The task is to find, among 12 crystals of space group P3m1, a crystal with an effective electron mass of 0.099 mₑ to within 0.010 mₑ. Each candidate is calculated in turn with SCAN in GPAW.

For each candidate, the band gap has already been calculated, and these values are collected in the following table.

| candidate | band gap (eV) |
|---|---|
| Zn2TeSe | 0.9 |
| Cd2TeS | 0.4 |
| ScInN2 | 1.7 |
| GaAlN2 | 3.3 |
| GaInN2 | 0.6 |
| Zn2TeS | 0.7 |
| AlBN2 | 4.9 |
| GaBP2 | 0.6 |
| Zn2Cd2SeS3 | 1.6 |
| Zn2Be2SeS3 | 2.7 |
| InBN2 | 1.2 |
| Al2SbAs | 0.7 |

Earlier results for crystals of space group P3m1 show that those with a larger band gap mostly have a larger effective electron mass, and this guided the choice of candidates.

For the first candidate, Zn2TeS, the calculation gives 0.168 mₑ. With the result too high, the search moves to Cd2TeS, whose band gap of 0.4 eV is smaller, and obtains 0.100 mₑ. The search thus ends with this crystal as the one that was sought.